To find the strain along [010] under uniaxial stress at which the density of WSiGe (Amm2) comes to 10.90 g/cm³ within 0.01 g/cm³, we ran r2SCAN calculations in VASP 6.6.1. The possible settings were -1, 0, +1 and +2 %, and runs were restricted to these.

We started at 0 %, which gave 11.06 g/cm³. Because stretching a crystal usually lowers its density and the last result was too high, the next setting followed directly: +1 %. Its run gave 10.98 g/cm³. From a linear estimate through the last two runs, the target lay at about +2.0 %. We ran the nearest available setting, +2 %, and got 10.90 g/cm³. With that, the target was met and the search was closed.